Our aim is a volume per atom of 8.799 Å³ for AlB7N8 (Imm2), within 0.060 Å³. The setting to vary is the pressure, and each run is a PET-OMat-S+D3(BJ) calculation in UPET 0.3.1. Runs can be done at 0, 2, 4 and 8 GPa, but not at any setting in between or beyond.

A first calculation at 4 GPa yields 8.556 Å³. Physics helps here: pressure lowers the volume per atom. As the current value is too low, we move to 0 GPa. The result is 9.314 Å³. A linear estimate from the last two runs points to about 2.7 GPa. We use 2 GPa, the nearest setting we can run, and obtain 8.826 Å³. This lies within the tolerance, and we stop here after three runs.